Band gap of NaBF4 (Cmcm) as a function of thickness of a film with (001) faces

Calculations with PBEsol in VASP are used to find the thickness of a film with (001) faces at which NaBF4 (Cmcm) has a band gap of 7.82 eV, within 0.02 eV. The crystal structures had been relaxed beforehand with r2SCAN. No settings other than 3.5, 6.9, 10.4 and 13.8 Å can be used for runs.

A value of 7.89 eV results from the initial run at 13.8 Å. 10.4 Å was chosen next and gave 7.87 eV. It was selected because the first run, made at an extreme setting, gave a value that was too high, which leaves only the settings on one side. The change was in the right direction but too small. A further step to 6.9 Å is made and gives 7.83 eV. This is within the tolerance, and the search ends after three runs.